# Crystals of space group P4/mmm that contain tin: a search by Debye temperature

Task: among 13 crystals of space group P4/mmm that contain tin, find one with a Debye temperature of 183 K, within 5 K. Each candidate is calculated in turn with PET-OMAD-S in UPET 0.3.1. Known values of the mean atomic mass for all candidates:

```
candidate,mean atomic mass (u)
GeSnS2,63.86
CsSnICl2,89.88
HgSnTeSe,131.47
Sn2AsP,85.83
GeSnTeSe,99.48
Si2GeSn,61.88
Cd2Sn2TeSe3,103.34
GeSnSe2,87.32
InAg6Sn,110.09
Zn2Sn2TeSe3,91.59
Mg4SiSn,40.67
SnPbTe2,145.28
CaIn2Sn,97.11
```

Among crystals of space group P4/mmm that contain tin, earlier results link mean atomic mass and Debye temperature. A higher mean atomic mass mostly means a lower Debye temperature. We pick candidates on that basis.

GeSnTeSe is calculated first. Its Debye temperature is 220 K. The result is above the target. We pick a crystal with a higher mean atomic mass. This is InAg6Sn, at 110.09 u. It gives 185 K. So this is the crystal we wanted. It meets 183 K.